We run FLEUR with PBE on ZrHfSnS6 (single layer) and change the biaxial strain in its plane until the minimum direct gap lands on 1.085 eV, within 0.010 eV. The settings we can actually compute are -1.2, 0, +1.2 and +2.4 %, and that is the full list.

Running first at 0 %, we get 1.173 eV. That lands above the target. To see which way to go, we run a second time at +1.2 % and get 1.089 eV. This one lands close enough to 1.085 eV, inside the tolerance, and the search ends.